## Search over strain along [001] under uniaxial stress for a target volume per atom of HfN (rock salt)

Calculations with r2SCAN in the unnamed code were used to find the strain along [001] under uniaxial stress giving HfN (rock salt) a volume per atom of 11.63 Å³, within 0.01 Å³. Only the settings 0, +1, +2 and +3 % were available for the runs.

The run at 0 % came first and gave 11.59 Å³. So far the value had been too low. It is known that stretching a crystal usually gives it more volume. On that basis +1 % was chosen next, and it gave 11.66 Å³. Results for 0 % and +1 %, neighbouring settings, fell on either side of 11.63 Å³, both outside the tolerance, so no setting was found. The result for +1 %, 11.66 Å³, was the closest. On a straight line between the two results the target would be reached at about +0.6 %.